For Zn2Cd2HgS5 (Cm), runs with PBE in VASP were used to locate the share of S replaced by Se that gives a density of 5.683 g/cm³ ± 0.040 g/cm³. Results exist for the settings 0, 20, 60, 80 and 100 % only. Intermediate settings were not computed.

A first calculation at 100 % gives 5.777 g/cm³.

A value that is too high at the outermost setting leaves only one direction open. This was the outcome of the first run, and the search continued with 80 %, which gave 5.660 g/cm³.

This value lies within the tolerance of the target, and the search stops after two runs.

By interpolation between runs, the setting for exactly 5.683 g/cm³ is about 83.9 %.